So for Ge3SnTeSe3 (Pm), we're looking for the biaxial strain in the (001) plane where the effective hole mass comes out at 0.382 mₑ, within 0.005 mₑ. The runs are rVV10, done in VASP. The choices are 0, +0.8, +1.6 and +2.4 %. Those are the only settings we can run.

The first run is at 0 %, and it gives 0.373 mₑ.

The first run used the extreme setting. Its value came out too low. That leaves one direction. We try +0.8 % and get 0.398 mₑ. We cannot meet the target of 0.382 mₑ with any setting. The two neighbours 0 % and +0.8 % bracket it. Each one misses. The closer one is 0 %, at 0.373 mₑ. Straight-line interpolation gives about +0.29 %.